Using SevenNet 0.13.0 with SevenNet-0, we search for the pressure giving WMoO6 (P2_1/m) a density of 5.51 g/cm³, within 0.02 g/cm³. Runs can only be done at 0, 4, 8 and 12 GPa.

First, at 0 GPa: 5.36 g/cm³. So far the result is too low. Given that pressure raises the density, 4 GPa is the natural next step, and it gives 5.50 g/cm³. That is close enough to the target of 5.51 g/cm³, and the search stops here.